Our goal is a crystal with a band gap of 7.762 eV, allowing 0.070 eV either way. There are 9 crystals of space group I-42d to choose from, and each calculation, done with HSE06 in the unnamed plane-wave code, covers one of them. A relaxation with r2SCAN provided the crystal structures for these calculations.

We already know the mean atomic mass of every candidate, as listed below.

| candidate | mean atomic mass (u) |
|---|---|
| ZnSnSb2 | 106.9 |
| ZnSnAs2 | 83.5 |
| SiO2 | 20.0 |
| ZnSiSb2 | 84.2 |
| InSn3 | 117.7 |
| Sn3Sb | 119.5 |
| ZnSnP2 | 61.5 |
| GeSn3 | 107.2 |
| Sn3Bi | 141.3 |

Earlier results for crystals of space group I-42d show that those with a higher mean atomic mass mostly have a smaller band gap. We use this to guide the choice.

1. As a first try we take ZnSnP2. The calculated band gap is 1.678 eV.
2. Being below the target, the result points to a lower mean atomic mass. For SiO2 (mean atomic mass 20.0 u), the calculation gave 7.720 eV.

This crystal fits the target, and the search is done.